Solution: the strain along [001] under uniaxial stress needed for a given volume per atom of MgZnO2 (Cm)

Problem: find the strain along [001] under uniaxial stress for which the volume per atom of MgZnO2 (Cm) is 12.433 Å³, within 0.009 Å³. Method: calculations with PBE, carried out in the unnamed plane-wave code. We are restricted to runs at 0, +1.5, +3 and +4.5 %.

The first run, at 0 %, gives 12.254 Å³. The value so far is too low. Since stretching a crystal usually gives it more volume, the next setting to try is +3 %, which gives 12.373 Å³.

A straight line through the last two runs reaches the target at about +4.5 %. The nearest available setting is +4.5 %, which gives 12.431 Å³. No more runs are needed, since this result is within the tolerance of the target.